For SiC (R3m) I look for the strain along [0001] under uniaxial stress at which the uniaxial stress comes to 4.78 GPa, within 0.90 GPa, using Tersoff calculations in LAMMPS 22 Jul 2025. The runs I have available cover -1.6, -0.8, +0.8 and +1.6 % and nothing in between.

To start, I take +1.6 % and get 8.63 GPa.

The current result is too high. I use the fact that more stretching needs more tensile stress, so −0.8 % is the natural next step. It gives −4.53 GPa.

A straight line through the last two runs reaches the target at about +0.90 %. The nearest setting available is +0.8 %, which gives 4.39 GPa.

This is close enough to the target of 4.78 GPa, and the search ends after three runs.